Finding the pressure that sets the mean nearest-neighbour distance of ZnSbAsO (P4/nmm)

At which pressure does the mean nearest-neighbour distance of ZnSbAsO (P4/nmm) reach 2.35 Å, within 0.01 Å? r2SCAN calculations in VASP 6.6.1 are used to find out. Runs are available only at 0, 3, 6 and 12 GPa.

A first calculation at 3 GPa yields 2.39 Å.

Because pressure usually brings the atoms closer together, a value that is too high calls for a move toward 12 GPa. That run gives 2.35 Å.

The search is complete after two runs, since this value is within the tolerance.